Screening of crystals that contain nitrogen for a target value of density of states near the Fermi level

Among 14 crystals that contain nitrogen, a crystal with a density of states near the Fermi level of 0.343 states/eV per atom ± 0.010 states/eV per atom is sought. Candidates are calculated one after another using VASP at the PBE+D3(BJ) level. The mean atomic mass is known for all candidates, as shown in the table.

```
candidate  structure  mean atomic mass (u)
InBSbN            Cm                    65
B3SbN4          Pmm2                    26
YAlB2N4         P3m1                    24
InBPN             Cm                    43
SbAsPN          P3m1                    60
InBBiN            Cm                    87
InB3P2N2          Cm                    30
ZnTe3N          C2/m                    92
AlB3As2N2       Imm2                    30
ZrTiTe2N         R3m                    82
InBAsN            Cm                    54
NbWBr2N2          Cm                    77
CaSe3N           R-3                    58
WN            I4/mmm                    99
```

The choice of candidates is guided by earlier results for crystals that contain nitrogen, in which a higher mean atomic mass mostly goes with a higher density of states near the Fermi level. A first calculation for ZrTiTe2N gave a density of states near the Fermi level of 0.402 states/eV per atom. Since the value was above the target, InBSbN was tried next, with a lower mean atomic mass of 65 u. The result was 0.347 states/eV per atom. The value falls within the tolerance, so the search was stopped at this crystal.